The aim is to identify, among 12 crystals that contain nitrogen, one with a band gap of 4.841 eV within 0.100 eV, and to this end the candidates are calculated one at a time with HSE06@PBE in GPAW 26.7.0. Structural relaxation had been performed earlier with PBEsol, and the resulting crystal structures were used as they were.

The search can draw on the mean atomic mass, known for every candidate and set out in the table below.

\begin{tabular}{lrr}
\hline
candidate & structure & mean atomic mass (u) \\
\hline
SrTaNO2 & C2/m & 63 \\
Si2GeN4 & I-42d & 26 \\
YAlN2 & R3m & 36 \\
Al3PN2 & Cmc2\_1 & 23 \\
CaCN2 & I-42d & 20 \\
BaSrSi2N4 & Cmc2\_1 & 42 \\
Hf2SiN4 & I-42d & 63 \\
Ga2In3N5 & Cm & 55 \\
Al7GaN8 & P4/mmm & 23 \\
Mg3AsN & Pnma & 32 \\
Zn2SiGeN4 & P2\_1 & 36 \\
BeCdNCl & P3m1 & 43 \\
\hline
\end{tabular}

Among crystals that contain nitrogen, a higher mean atomic mass has mostly gone together with a smaller band gap in earlier results, which provides a guide for the search. The search opens with Ga2In3N5, for which the band gap comes to 1.121 eV. This falls short of the target, and the search therefore turns to a crystal with a lower mean atomic mass, namely CaCN2 (20 u). Its result is 4.799 eV. This is accordingly the crystal that the search set out to find.